Search over pressure for a chosen mean nearest-neighbour distance of Zr3HfSe8 (P-43m)

Target: a mean nearest-neighbour distance of 2.6335 Å for Zr3HfSe8 (P-43m), within 0.0007 Å. Calculations with LDA in VASP search over pressure. Only the settings 0, 0.5, 1 and 2 GPa are available for runs.

Starting at 0 GPa gives 2.6406 Å.
It is known that pressure usually brings the atoms closer together. With the current value too high, the next setting is 1 GPa, giving 2.6338 Å.
That is close enough to 2.6335 Å, within tolerance, so no further run is made.